We look for the share of Zn replaced by Mg at which the entropy at 298 K of ZnTe (zinc blende) reaches 40.44 J/(K·mol of atoms) within 0.05 J/(K·mol of atoms), and answer this with PET-OMAD-S calculations in UPET 0.3.1. The available settings are 0, 25, 50 and 75 %, and no others.

The first run, at 75 %, gives 39.77 J/(K·mol of atoms).

A first result below the target at the outermost setting leaves only one direction open. The search therefore turns to 25 % and finds 40.43 J/(K·mol of atoms).

This is close enough to the target of 40.44 J/(K·mol of atoms), which ends the search after two runs.